Out of 13 crystals of space group Pm, I looked for one with a minimum direct gap of 0.77 eV, within 0.03 eV. Each candidate was calculated in turn using G0W0@PBE in VASP 6.6.1. Before these calculations, the structures were relaxed using a different method, rev-vdW-DF2.

Below is a table of the candidates with their mean atomic mass, which is already known.

| candidate | mean atomic mass (u) |
|---|---|
| WMo3Te5S3 | 100 |
| Ge3SnSe2S2 | 70 |
| Pb4TeSeS2 | 137 |
| Ge4Se3S | 70 |
| Ge2Sn2TeSeS2 | 82 |
| AlBN2 | 16 |
| Ge4SeS3 | 58 |
| Ge2Sn2Te3Se | 106 |
| WTeS | 114 |
| Ge3SnSe4 | 82 |
| GeSnTeSe | 99 |
| Sn4Se3S | 93 |
| Mo4Te5Se3 | 105 |

Earlier results for crystals of space group Pm show that those with a higher mean atomic mass mostly have a smaller minimum direct gap, and this was used to guide the choice of candidates.

For the first candidate, Sn4Se3S, the minimum direct gap is 1.10 eV. Since the result is too high, I moved to Mo4Te5Se3, whose mean atomic mass is higher at 105 u, and this gives 1.04 eV. As this is too high, a crystal with a higher mean atomic mass was needed, and WTeS, at 114 u, gives 1.18 eV. This is further from the target than before, despite the mean atomic mass of WTeS, so the mean atomic mass alone cannot guide the search. I carried on nonetheless. Since the result is too high, I moved to Pb4TeSeS2, whose mean atomic mass is higher at 137 u, and this gives 0.76 eV. Since this is within the tolerance, the search ended here with the crystal that was being looked for, having needed four runs.